Biaxial strain in the (10-10) plane required for a given mean nearest-neighbour distance in ZnTe (P6_422)

The biaxial strain in the (10-10) plane at which ZnTe (P6_422) attains a mean nearest-neighbour distance of 2.6721 Å, within 0.0020 Å, is sought through calculations with MACE-MPA-0 in MACE 0.3.16. The runs are restricted to -3, -2, -1 and 0 %.

Initially, at -2 %, the value is 2.6852 Å.
The value so far is too high. Since stretching a crystal usually moves its atoms apart, the next run uses -3 %, which gives 2.6715 Å.
The target of 2.6721 Å is thus met within the tolerance.